Screening films with (11-20) faces for a target electron affinity

Target: an electron affinity of 1.11 eV, within 0.10 eV, among 15 films with (11-20) faces. Each candidate is calculated separately with PBE in CP2K. These runs start from structures that LDA had already relaxed.

We already have the band gap for all candidates from earlier calculations:

```
candidate         crystal structure                    film  band gap (eV)
GaAlSb2(11-20)                  R3m                   4.3 Å           1.23
MgGeO3(11-20)                   R-3                   4.9 Å           2.79
CaHfO2F2(11-20)                 R3m                   7.3 Å           4.81
YAlO3(11-20)                   P3m1                   5.0 Å           3.54
Ga3SbAsP(11-20)                P3m1                   4.0 Å           1.53
Al5SbAs3P(11-20)                R3m                   8.1 Å           0.92
Na2YTlF8(11-20)                   –  8 Å, Tl at the surface           3.58
ScGaN2(11-20)                  R-3m                   6.2 Å           1.15
CdHgTeS(11-20)                 P3m1                   4.3 Å           1.94
NaCNO(11-20)                    R3m                   5.2 Å           4.47
Zn5Se2S3(11-20)                 R3m                   5.7 Å           2.48
NaNbO3(11-20)                   R3c                  10.8 Å           2.64
ZnCdTeSe(11-20)                 R3m                   6.3 Å           1.67
Si2GeC(11-20)                  P3m1                   6.8 Å           0.16
Cd5Te4S(11-20)                  R3m                   4.5 Å           2.26
```

For films with (11-20) faces, previous results show the electron affinity is mostly smaller where the band gap is larger. We use this to pick the next candidate.

Cd5Te4S(11-20) goes first and comes out at 2.80 eV. That's too high, so next is a crystal with a larger band gap: NaCNO(11-20), at 4.47 eV. It gives 1.40 eV. The result is above the target, so the next candidate should have a larger band gap. CaHfO2F2(11-20) has 4.81 eV and comes out at 1.14 eV. That matches the target of 1.11 eV, and the search is done after three runs.